I want the thickness of a film with (100) faces that brings the minimum direct gap of ThSeO (P4/nmm) to 2.394 eV, within 0.080 eV, and I find it through r2SCAN calculations in the unnamed code. Only the following settings can be used for a run: 4, 6, 8 and 10 Å.

I start at 4 Å, which gives 3.407 eV. Because the first run, at the end of the range, gave a value that was too high, I could only move in one direction. I chose 6 Å and obtained 2.374 eV. That is within the tolerance, so the search stops here.